At which biaxial strain in the (0001) plane does the volume per atom of GaInP2 (P3m1) reach 22.10 Å³, to within 0.10 Å³? Calculations with r2SCAN in the unnamed plane-wave code can answer that. Runs are possible at -4.5, -3, -1.5 and 0 %, and at no other settings.

At 0 %, the starting point, the result is 22.97 Å³. It is well established that stretching a crystal usually gives it more volume. Given that the current value is too high, −1.5 % is the natural next choice, and it yields 22.44 Å³. Going by a straight line through the last two runs, the target should be near −2.5 %. The nearest setting, −3 %, produces 21.91 Å³. The two neighbouring settings −3 % and −1.5 % straddle the target of 22.10 Å³, but neither result is close enough to count. The smaller miss belongs to −3 %, with 21.91 Å³. Joining the two results with a straight line puts the target at about −2.5 %.